### BaSrAl8 (Cmmm): setting the minimum optical phonon frequency by strain along [100] under uniaxial stress

Target: a minimum optical phonon frequency of 69.49 cm⁻¹ for BaSrAl8 (Cmmm), within 1.00 cm⁻¹. The setting varied is strain along [100] under uniaxial stress, and each run uses PBE in Quantum ESPRESSO 7.5. The choice of setting is confined to -1.6, -0.8, 0, +0.8 and +1.6 %.

First run: 64.08 cm⁻¹ at 0 %. The result falls short of the target. To find the direction, a second run is made at -0.8 %, which gives 69.03 cm⁻¹. This is within the tolerance, so the search ends.